# Zr2Fe2AsI (R3m): search over pressure for a target band gap

Goal: a band gap of 0.99 eV for Zr2Fe2AsI (R3m), within 0.02 eV, by tuning the pressure. Calculations: PBEsol in CP2K 2026.2. I can only run the calculations at 0, 2.5, 5 and 10 GPa.

At 0 GPa the result is 0.61 eV. My starting point was already at the end of the range, and the result there was too low. That leaves only one direction to go, so the next run was 5 GPa, which gave 0.84 eV. Drawing a straight line through the last two points puts the target near 8.3 GPa. At 10 GPa, the nearest available, the result is 1.00 eV. Good enough: the result is within tolerance, and I made three runs in total.

I list every run so far below, in the order in which it was made.

| pressure (GPa) | band gap (eV) |
|---|---|
| 0 | 0.61 |
| 5 | 0.84 |
| 10 | 1.00 |